At which biaxial strain in the (001) plane would the minimum optical phonon frequency of SnO2 (rutile) come to 126 cm⁻¹, within 1 cm⁻¹? We answered this with PBEsol runs in Quantum ESPRESSO 7.5. The available runs covered 0, +1, +2 and +3 % and no other settings.

We started at 0 %, which gave 102 cm⁻¹.

With the first run at one end of the range and its value too low, the remaining settings all lay on one side. We ran +2 % next and obtained 119 cm⁻¹.

A linear estimate from the last two runs put the target near +2.8 %, so we ran at +3 %, the closest setting available. It gave 125 cm⁻¹.

It was within the tolerance, so the search stopped there.